**Search among crystals of space group P2_1/c that contain oxygen for a crystal with the wanted band gap**

Which of 12 crystals of space group P2_1/c that contain oxygen has a band gap of 1.330 eV, within 0.200 eV? We calculate the band gap for one candidate at a time with PBE in GPAW 26.7.0. All calculations use structures relaxed beforehand with PBEsol.

Below, each candidate appears with its known mean atomic mass.

| candidate | mean atomic mass (u) |
|---|---|
| TaNbO4 | 56.3 |
| TiWO4 | 49.3 |
| Sc2ZrPbO6 | 48.4 |
| IrWO4 | 73.3 |
| SrSc2ZrO6 | 36.5 |
| RbHSO4 | 26.1 |
| WO3 | 58.0 |
| TaNO | 70.3 |
| HfSiO4 | 45.1 |
| TiSiO4 | 23.3 |
| MgAlPO5 | 20.3 |
| Ba2TaBiO6 | 76.1 |

For crystals of space group P2_1/c that contain oxygen, earlier results indicate that the mean atomic mass and the band gap mostly move in opposite directions. The search therefore picks candidates by their mean atomic mass.

A calculation on HfSiO4 opens the search and returns 3.171 eV.

To bring the result down toward the target, we choose a higher mean atomic mass: WO3 with 58.0 u, giving 1.393 eV.

That identifies the crystal in question, which ends the search after two runs.